Question: which strain along [001] under uniaxial stress gives CaCdBr4 (P2/m) a band gap of 3.041 eV, to within 0.002 eV? Runs with the unnamed code at the PBE+D3(BJ) level settle it. We can run at -3, -1.5, 0, +1.5 and +3 % and at no other setting.

The first run, at 0 %, gives 3.018 eV. That is too low, and one run does not show which way to go, so a second run follows at +1.5 %. It gives 2.987 eV. A linear estimate from the last two runs puts the target at about -1.1 %, so we run the closest setting, -1.5 %, and get 3.038 eV.

Right direction, too short a step. Going on to -3 % gives 3.042 eV. The target, 3.041 eV, is met within tolerance, and the search ends. Exactly 3.041 eV would follow at roughly -2.63 %, interpolated between runs.